The task is to find, among 15 crystals of space group I-42m, a crystal with a band gap of 1.63 eV give or take 0.20 eV. We work through the candidates one by one, using HSE06 in VASP 6.6.1. For the geometry, we relied on structures that had already been relaxed with PBE. We already know the mean atomic mass of all candidates, as the following table shows.

```
candidate,mean atomic mass (u)
Zr2HfTiO8,44.73
ZrAl2PbSe6,82.62
Ba3Sr3Pb2SO,113.73
Na3PS4,28.52
Cu2ZnSnSe4,78.38
In2CuAgSe4,89.62
Zr2HfTiS8,55.44
CsRbHf2Cu2N4,75.85
ZnCdHg2Te4,136.17
Zr2GeSnO8,41.81
K3PS4,34.56
Li2Cu2WS4,50.34
Cu2HgI4,119.33
Zr2HfSnO8,50.64
LiLaTi2O6,33.76
```

Earlier results for crystals of space group I-42m show that those with a higher mean atomic mass mostly have a smaller band gap. We use this to guide the choice among the candidates.

We begin with ZnCdHg2Te4, which gives 0.65 eV. That is too low, so next we take a crystal with a lower mean atomic mass: Cu2HgI4, whose mean atomic mass is 119.33 u. It gives 1.70 eV. That makes this crystal the one we wanted, and the search is done.